Hunting for a particular change in volume per atom among cadmium-doped crystals that contain nitrogen

Among 8 cadmium-doped crystals that contain nitrogen, is there one whose change in volume per atom comes to 2.337 %, within 0.100 %? The change in volume per atom of each candidate is worked out in turn, using LDA in VASP.

Earlier calculations already give the distance to the site's neighbours of each candidate, as the table below shows.

| candidate | crystal structure | defect | mean distance to neighbours (Å) |
|---|---|---|---|
| Al5GaPN5 | P3m1 | Cd-doped, cell of 36 atoms | 2.1942 |
| GaIn3N4 | Pm | Cd-doped, cell of 32 atoms | 2.2264 |
| In5BN6 | P31m | Cd-doped, cell of 36 atoms | 2.2809 |
| GaIn2N3 | P3m1 | Cd-doped, cell of 36 atoms | 2.2512 |
| Sc2VN3 | P-3m1 | Cd-doped, cell of 24 atoms | 2.2443 |
| Nb3Ga3N8 | P-6 | Cd-doped, cell of 28 atoms | 2.1480 |
| AlN | wurtzite | Cd-doped, cell of 36 atoms | 2.1460 |
| YScAlN3 | P3m1 | Cd-doped, cell of 24 atoms | 2.3729 |

Earlier results for cadmium-doped crystals that contain nitrogen show that those with a larger distance to the site's neighbours mostly have a smaller change in volume per atom, which helps to guide the choice.

1. First up is Cd-doped Al5GaPN5: its change in volume per atom comes out at 2.217 %.
2. That is too low, so the next candidate should have a smaller distance to the site's neighbours: Cd-doped Nb3Ga3N8, with 2.1480 Å. It gives 2.344 %.

That settles it: this is the crystal that meets the target of 2.337 %.